We want to know at which share of Ge replaced by Zr the lattice parameter c of Si3Ge3N8 (R-3m) comes to 14.5893 Å, allowing a deviation of 0.0600 Å. Calculations with revPBE in VASP 6.6.1 give the answer. Calculations are available at 0, 33.3, 66.7 and 100 % and at no other settings.

A first calculation at 66.7 % yields 14.7402 Å. The value is above the target. With only one run, the direction is not yet known, so we try 100 % next, which gives 15.3424 Å.

Since the last step went the wrong way, the next run is at 33.3 %, on the other side. The result is 14.5845 Å. That meets the target: at 33.3 %, the value is 14.5845 Å.

The runs discussed above are gathered in the following table, listed in the order they were carried out.

```
share replaced (%)    c (Å)
66.7                14.7402
100                 15.3424
33.3                14.5845
```